# Among crystals with the antifluorite structure, a crystal with the wanted lattice parameter a

We search 10 crystals with the antifluorite structure for a lattice parameter a of 6.313 Å, within 0.070 Å, and calculate the lattice parameter a for one candidate at a time with CHGNet 0.3.0 in the chgnet package.

The following table gives the mean atomic mass for each candidate, which is known before the search.

| candidate | mean atomic mass (u) |
|---|---|
| Be2C | 10.01 |
| Mg2Pd | 51.68 |
| Li2O | 9.96 |
| Mg2Ni | 35.77 |
| Li2Te | 47.16 |
| Mg2Cu | 37.39 |
| Li2S | 15.31 |
| Mg2Si | 25.56 |
| Li2Se | 30.95 |
| Mg2Pb | 85.27 |

The choice follows a trend from earlier results. In crystals with the antifluorite structure, the lattice parameter a is mostly larger when the mean atomic mass is higher.

Our first calculation treats Mg2Ni and gives a lattice parameter a of 6.130 Å. To raise the result, we look for a crystal with a higher mean atomic mass. Mg2Cu, at 37.39 u, gives 6.238 Å. The value falls short of the target. We therefore try Mg2Pd, which has a higher mean atomic mass of 51.68 u, and obtain 6.347 Å. This matches 6.313 Å within the tolerance, so the search ends here after three runs.